I looked for a crystal with a volume per atom of 16.06 Å³, within 0.60 Å³, among 9 crystals of space group Pmn2_1, working through them one at a time with PET-OMat-S in UPET 0.3.1.

The mean atomic mass, which did not need calculating, is given for each candidate in the table below.

```
candidate,mean atomic mass (u)
Ir2SiGe,121.3
VMo2N3,47.5
MoSiGe,65.6
GaAlSb2,85.1
Pd2SiGe,78.4
AuIrGe2,133.6
PdRuSi2,65.9
SnPbCl4,78.0
Pt2SiGe,122.7
```

Since earlier results for crystals of space group Pmn2_1 show that a higher mean atomic mass mostly comes with a larger volume per atom, I let this guide the choice.

My first choice was PdRuSi2, and its volume per atom turned out to be 14.19 Å³. This was too low, which called for a higher mean atomic mass. I chose Pd2SiGe at 78.4 u, and the result was 15.84 Å³. That makes this crystal the one being looked for, and the search stops here.